# Searching among crystals that contain antimony for a crystal with a chosen maximum zone-centre phonon frequency without LO shift

Which of 10 crystals that contain antimony has a maximum zone-centre phonon frequency without LO shift of 282.11 cm⁻¹, to within 20.00 cm⁻¹? The maximum zone-centre phonon frequency without LO shift is calculated for one candidate after another with SevenNet-0 in SevenNet.

Each candidate's volume per atom, taken from earlier calculations, appears in the following table.

| candidate | volume per atom (Å³) |
|---|---|
| Pt2Sb3 (P6_3/mmc) | 22.87 |
| Ti2Sb2O7 (Fd-3m) | 12.26 |
| Ti2CoRuSb2 (R3m) | 18.42 |
| GaInSbAs (Pmm2) | 29.79 |
| In7Ni4Sb (R3m) | 20.03 |
| Al3BSbAs3 (Ima2) | 22.08 |
| Sr4RuSbO8 (C2/m) | 14.88 |
| ScSb (rock salt) | 25.85 |
| LiIn3Fe6Sb3 (P-6m2) | 16.86 |
| Mn3Ni2PtSb3 (P3m1) | 18.33 |

For crystals that contain antimony, earlier results indicate that maximum zone-centre phonon frequency without LO shift mostly falls where volume per atom is larger. The search uses this to pick candidates.

For the first candidate, Sr4RuSbO8, the maximum zone-centre phonon frequency without LO shift comes out at 630.65 cm⁻¹. Since the result is above the target, Pt2Sb3 is chosen next for its larger volume per atom of 22.87 Å³. Its result is 127.80 cm⁻¹. From the last two results, a straight line points to a volume per atom of about 20.42 Å³. Closest to that is In7Ni4Sb, with 20.03 Å³, which gives 170.62 cm⁻¹. Since the result is too low, LiIn3Fe6Sb3 is chosen next for its smaller volume per atom of 16.86 Å³, and it gives 283.42 cm⁻¹. Being within the tolerance, this crystal concludes the search.